The question here is which biaxial strain in the (001) plane brings the volume per atom of BiSbTe2Se (Cm) to 30.6 Å³, within 0.1 Å³. We answer it with PBE+D3(BJ) calculations in VASP. Results can be obtained for -3, -1.5, 0, +1.5 and +3 % and nothing in between.

To begin with, a run at 0 % gives 31.1 Å³. Physics gives a clear hint here, since stretching a crystal usually gives it more volume. As the value so far is too high, the next step is -3 %, which yields 30.1 Å³. A straight line through the last two runs reaches the target at about -1.5 %. The nearest available setting is -1.5 %, which gives 30.6 Å³. That is within the tolerance, so the search ends here after three runs.